I sought the strain along [110] under uniaxial stress at which the mean nearest-neighbour distance of CoSi (P2_13) reaches 2.261 Å within 0.002 Å, using PBEsol calculations in VASP. Calculations can be carried out only at the following settings: -4.5, -3, -1.5 and 0 %.

The first run, at -1.5 %, gave 2.290 Å. It is known that stretching a crystal usually moves its atoms apart. As my value so far was too high, I moved to -3 %, where the calculation gave 2.276 Å. From a linear estimate through the last two points, the target should lie at roughly -4.6 %. I chose -4.5 % as the nearest available setting, which gave 2.261 Å. With this value inside the tolerance, I stopped the search after three runs in total.

The complete sequence of runs described above is listed in the following table.

```
strain (%)  mean nearest-neighbour distance (Å)
-1.5                                      2.290
-3                                        2.276
-4.5                                      2.261
```